At what strain along [001] under uniaxial stress does the density of ReMoO6 (P4mm) reach 5.84 g/cm³, to within 0.01 g/cm³? We answer this with PBEsol calculations in VASP 6.6.1. Calculations are available only at -1, 0, +1 and +2 %, so the answer has to be one of these settings.

We begin at +2 % and obtain 5.74 g/cm³. The value so far is too low. Since stretching a crystal usually lowers its density, the next setting to try is +1 %, which gives 5.78 g/cm³. We are closer but not there yet. Going further, to 0 %, yields 5.82 g/cm³. Still short of the target, we push on to -1 %, where the result is 5.85 g/cm³. We have thus reached 5.84 g/cm³ within the tolerance, and the search finishes here. If we interpolate between the runs, we find that precisely 5.84 g/cm³ corresponds to about -0.67 %.

The following table summarises each run in turn, from first to last.

```
strain (%)  density (g/cm³)
2                      5.74
1                      5.78
0                      5.82
-1                     5.85
```